The target is a Debye temperature of 394 K, with a tolerance of 20 K. There are 11 crystals of three elements to choose from. We calculate them one at a time, with PBEsol in the unnamed code.

Here is a table of the mean nearest-neighbour distance for all candidates. The values come from earlier calculations.

```
candidate          mean nearest-neighbour distance (Å)
Nb4C3N (Fmm2)                                     2.24
MgSiO3 (R-3)                                      1.82
ScAlO3 (Cm)                                       1.89
NbMoN2 (Pnnm)                                     2.18
Ga5InAs6 (P3m1)                                   2.47
LiLaGe (P6_3mc)                                   2.80
NbGaN2 (P3m1)                                     1.98
ZnBi2O6 (Pmn2_1)                                  2.08
La3GaO (Pm-3m)                                    2.67
Ga2InSb3 (C222)                                   2.68
Al3AuRu2 (P4/mmm)                                 2.57
```

Here is a useful pattern from earlier results. Among crystals of three elements, the Debye temperature is mostly lower when the mean nearest-neighbour distance is larger. This guides the search.

The search starts at Ga2InSb3. There the Debye temperature is 226 K. The result is below what we want. We turn to Ga5InAs6, which has a smaller mean nearest-neighbour distance of 2.47 Å. Its calculation gives 304 K. A straight line through the last two results puts the target at a mean nearest-neighbour distance of about 2.23 Å. Of the remaining candidates, Nb4C3N comes nearest (2.24 Å), and it gives 647 K. After three runs, the search has not found the crystal it was looking for. The search rule and the results so far both point to a mean nearest-neighbour distance between 2.24 Å and 2.47 Å. We checked the remaining candidates against this range. None of them falls inside it. For comparison, the closest result was 304 K, for Ga5InAs6.